## Adjustment of the mean nearest-neighbour distance of BiSbI6 (single layer) by variation of the share of I replaced by Br

The mean nearest-neighbour distance of BiSbI6 (single layer) is to be brought to 2.9527 Å, within 0.0100 Å, by choice of the share of I replaced by Br. Runs at several settings are calculated with PBEsol in GPAW. Only the settings 0, 16.7, 66.7, 83.3 and 100 % can be used for the runs.

First, 66.7 % is tried. This gives 2.8657 Å. This lies below the target. To see which way to go, a second run is made at 100 %, which gives 2.8168 Å. The last two runs are joined by a straight line, which meets the target at about 7 %. The nearest setting, 0 %, gives 3.0219 Å. About 34 % is obtained as a linear estimate from the last two runs. 16.7 % is the nearest setting available, and 2.9492 Å is found there. The result lies close enough to the target, and no further runs are needed. In total, four runs were made.